Screening crystals that contain tungsten by minimum direct gap

There are 14 crystals that contain tungsten to choose from. We want one whose minimum direct gap is 0.838 eV, within 0.030 eV, and we calculate one candidate at a time with LDA in FLEUR MaX-R8.1. Before these calculations, each structure had been relaxed with rev-vdW-DF2. Each candidate comes with a known mean atomic mass, as listed here.

```
candidate    structure  mean atomic mass (u)
WMo3Te5S3           Pm                   100
WMo3Se8          P-6m2                    92
WS2           P6_3/mmc                    83
WMoS4            P-6m2                    68
W3MoSe7S          P3m1                   103
WTeSe           P6_3mc                   130
W3MoSe8          P-6m2                   107
WMoSe2S2         P-6m2                    84
W4Se7S            P3m1                   110
WMo3Te5Se3        P3m1                   112
W2Mo2Te5Se3       P3m1                   120
WMoTe4            Pmmn                   132
Cu2WSe2S2           P2                    76
WMoSe3S           P3m1                    91
```

A trend from earlier results guides the choice. Among crystals that contain tungsten, those whose mean atomic mass is higher mostly have a minimum direct gap that is smaller.

We begin with W4Se7S. Its minimum direct gap comes out as 1.039 eV. We are above the target, so the next crystal should have a higher mean atomic mass. W2Mo2Te5Se3 fits, with 120 u, and gives 0.714 eV. Drawing a straight line through the last two results, we expect the target near a mean atomic mass of 116 u. The closest remaining candidate is WMo3Te5Se3 at 112 u, and it gives 0.853 eV. The result lies within the tolerance, so we have found the crystal we wanted after three runs.